## Matching a prescribed band gap within a set of crystals that contain magnesium

Calculations with r2SCAN in the unnamed plane-wave code are used, one candidate at a time, to find which of 11 crystals that contain magnesium has a band gap of 0.95 eV to within 0.10 eV. All calculations start from structures relaxed earlier with PBEsol.

Each candidate's mean atomic mass is known in advance, as the following table shows.

```
candidate            mean atomic mass (u)
MgCoO2 (R-3m)                        28.8
MgZn3O4 (Cm)                         35.6
MgHfFe2Re2 (Pm)                     114.5
Mg3Si2GeP3N3 (P31m)                  28.1
Mg14GaW (Amm2)                       37.1
MgZnO2 (R-3m)                        30.4
Mg3ZnO4 (R-3m)                       25.3
Mg4CdS5 (R3m)                        37.0
Mg3Zn2O5 (R-3m)                      28.4
Mg14GaMo (Amm2)                      31.6
Mg2Zn3Te5 (R3m)                      88.3
```

The choice of the next candidate draws on earlier results for crystals that contain magnesium: there, a higher mean atomic mass mostly accompanies a smaller band gap.

The first candidate is Mg4CdS5, with a band gap of 2.90 eV.

Next comes Mg2Zn3Te5, chosen for its higher mean atomic mass of 88.3 u because the last result was too high, and it yields 1.99 eV.

With the value too high, MgHfFe2Re2 follows, having a higher mean atomic mass of 114.5 u. It gives 0.00 eV.

After three runs, the search ends without a match. Going by the results so far and the rule that guided the search, the wanted crystal should have a mean atomic mass between 88.3 u and 114.5 u, yet none of the untried candidates falls in that range. The closest result was that of MgHfFe2Re2, with 0.00 eV.